Selection of a crystal with a given shear modulus from crystals that contain aluminium

Objective: identify which of 12 crystals that contain aluminium has a shear modulus of 41 GPa, within 5 GPa. The shear modulus is calculated for one candidate at a time with PET-MAD-S 1.6 in UPET.

For each candidate, the formation energy from earlier calculations is as follows.

```
candidate          formation energy (eV/atom)
Sc2AlIn3N6 (Fmmm)                      -0.847
AlGa3In2N6 (P31m)                      -0.614
Hf3TiAl2C2 (P3m1)                      -0.786
AlInSbP (Pm)                           -0.312
Al6Ag (R-3)                             0.003
Al8GaInSb10 (Cm)                       -0.254
Sc2Al3InN6 (Amm2)                      -1.316
Al2InSb3 (P3m1)                        -0.242
YSc4AlN6 (P2/m)                        -1.946
Al3Ga2InP2N4 (Cm)                      -0.597
HfTaAlC (P-3m1)                        -0.692
Al5As2P3 (C2)                          -0.684
```

Earlier results for crystals that contain aluminium show that those with a higher formation energy mostly have a lower shear modulus. This guides the choice of candidates.

The first candidate is YSc4AlN6. Its shear modulus is 144 GPa.

To lower the result, Hf3TiAl2C2 is chosen, whose formation energy is higher (-0.786 eV/atom). Its value is 113 GPa.

The value is too high. Al6Ag, with its higher formation energy of 0.003 eV/atom, is calculated next and yields 40 GPa.

The result agrees with the target of 41 GPa within the tolerance. This crystal is therefore the one sought, found after three runs.